### Searching films with (001) faces for a given electron affinity

The task is to find, among 13 films with (001) faces, one whose electron affinity is 3.18 eV to within 0.10 eV. Each candidate is calculated separately with PBE in CP2K. All crystal structures had first been relaxed with PBEsol, and the calculations start from these. We begin from earlier calculations, which give the following band gap for the candidates.

```json
[
  {"candidate": "ScInO3(001)", "crystal structure": "C2/m", "film": "13.1 Å", "band gap (eV)": 2.81},
  {"candidate": "GaCl2(001)", "crystal structure": "Pnna", "film": "14.2 Å", "band gap (eV)": 3.66},
  {"candidate": "PdSeS(001)", "crystal structure": "P2_1/c", "film": "5.8 Å", "band gap (eV)": 0.57},
  {"candidate": "TaNO(001)", "crystal structure": "P2_1/c", "film": "10.2 Å", "band gap (eV)": 1.88},
  {"candidate": "Ag2CO3(001)", "crystal structure": "P2_1/m", "film": "14.8 Å", "band gap (eV)": 0.86},
  {"candidate": "PdPtSe2S2(001)", "crystal structure": "P2_1/c", "film": "11.2 Å", "band gap (eV)": 0.25},
  {"candidate": "SnO2(001)", "crystal structure": "Pa-3", "film": "7.7 Å", "band gap (eV)": 0.71},
  {"candidate": "YNbO4(001)", "crystal structure": "P2/c", "film": "5.3 Å", "band gap (eV)": 4.10},
  {"candidate": "RbCl(001)", "crystal structure": "rock salt", "film": "9.8 Å", "band gap (eV)": 4.81},
  {"candidate": "ZnWO4(001)", "crystal structure": "P2/c", "film": "9.8 Å", "band gap (eV)": 2.94},
  {"candidate": "Al2O3(001)", "crystal structure": "C2/m", "film": "16.4 Å", "band gap (eV)": 2.81},
  {"candidate": "MgHf2O5(001)", "crystal structure": "Cmcm", "film": "5.2 Å", "band gap (eV)": 3.37},
  {"candidate": "SnF2(001)", "crystal structure": "P4_12_12", "film": "10.3 Å", "band gap (eV)": 2.93}
]
```

In films with (001) faces, as earlier results show, the electron affinity is mostly smaller where the band gap is larger. This points to which candidate to take. Our first choice is GaCl2(001), and its electron affinity is 3.30 eV. The value exceeds the target, which points to a crystal with a larger band gap. YNbO4(001) has 4.10 eV, and its calculation gives 3.17 eV. The search is therefore complete after two runs, and this crystal is the answer.